Search of crystals that contain copper by longitudinal speed of sound

We look for a crystal with a longitudinal speed of sound of 5.59 km/s, allowing 0.06 km/s. There are 9 candidates, all crystals that contain copper. The calculations use PBEsol in the unnamed plane-wave code, one candidate at a time. The mean atomic mass of each candidate is already known:

| candidate | structure | mean atomic mass (u) |
|---|---|---|
| Cu4GeTe5 | R-3m | 96.5 |
| Al2CuRh | P3m1 | 55.1 |
| Ga2Cu2Se3S | C2 | 66.9 |
| Ti5Cu3 | P4/mmm | 53.7 |
| Cu5Ag3 | I4/mmm | 80.2 |
| Cu2Ir | CdI2 type | 106.4 |
| CaCu2Sn2 | C2/m | 80.9 |
| CoCu3 | Cu3Au type | 62.4 |
| CoCuSn4 | P4/mmm | 99.6 |

Earlier results for crystals that contain copper show that a higher mean atomic mass mostly goes with a lower longitudinal speed of sound. We use this to choose.

1. We begin with CaCu2Sn2 and get 4.15 km/s.
2. Below the target. The next candidate, Ti5Cu3, has a lower mean atomic mass of 53.7 u. It gives 5.82 km/s.
3. Draw a straight line through the last two results. It meets the target at a mean atomic mass of about 57.4 u. So we try Al2CuRh, whose mean atomic mass is 55.1 u. It gives 5.57 km/s.

This is the crystal we were looking for.